### Biaxial strain in the (0001) plane needed for a target volume per atom in Na2TaNbO6 (R3)

Na2TaNbO6 (R3): vary biaxial strain in the (0001) plane until the volume per atom is 13.12 Å³ (tolerance 0.04 Å³). Calculated with PBE using VASP. Runs are available only at -2, -1, 0, +1 and +2 %.

Initial setting 0 %, result 13.31 Å³. The result is too high, and stretching a crystal usually gives it more volume. That points to −1 %, which was run next and gives 13.12 Å³. The result is close enough to 13.12 Å³. Search ends.